The biaxial strain in the (001) plane needed for a given volume per atom of Fe2Ni2Pt (Cm)

Here I looked for the biaxial strain in the (001) plane that gives Fe2Ni2Pt (Cm) a volume per atom of 11.955 Å³, allowing a deviation of 0.020 Å³. All runs used PBEsol in VASP 6.6.1. One thing to be aware of is that the setting cannot be varied freely. Runs are possible at -1.5, 0, +1.5 and +3 % and at no other values.

A first run at 0 % gives 11.814 Å³.

The current result is too low, and stretching a crystal usually gives it more volume. Putting those two together, the next setting to try was +1.5 %. It gave 11.949 Å³.

That is close enough to 11.955 Å³, so no further runs were needed.